## The maximum zone-centre phonon frequency without LO shift of crystals that contain ruthenium: a search for a given value

This search aimed to find, among 9 crystals that contain ruthenium, one whose maximum zone-centre phonon frequency without LO shift came within 20 cm⁻¹ of 222 cm⁻¹. Each candidate was calculated in turn with PBEsol using the unnamed plane-wave code.

The mean nearest-neighbour distance of each candidate was already known from earlier calculations and is listed below.

\begin{tabular}{lrr}
\hline
candidate & structure & mean nearest-neighbour distance (Å) \\
\hline
Al12CuRu & Amm2 & 2.5581 \\
RuPbO3 & cubic perovskite & 2.1270 \\
SrCaRu2O6 & I-42m & 2.0648 \\
ZrRu & CsCl type & 2.7988 \\
SrRu2O6 & P-31m & 1.9909 \\
Ta2RuCN2 & Pm & 2.0212 \\
NbRu2 & I4/mmm & 2.6161 \\
Ru8W & I4/mmm & 2.6608 \\
Ti2TaNbRu4 & P4/mmm & 2.6776 \\
\hline
\end{tabular}

Among crystals that contain ruthenium, earlier results had shown that a larger mean nearest-neighbour distance was mostly accompanied by a lower maximum zone-centre phonon frequency without LO shift. I used this to choose the next candidate.

1. The calculation for SrRu2O6, the first candidate, gave 652 cm⁻¹.
2. The result was too high. A candidate with a larger mean nearest-neighbour distance was therefore chosen, Ru8W at 2.6608 Å, and it gave 233 cm⁻¹.

This crystal therefore matched the target of 222 cm⁻¹, and the search was complete after two runs.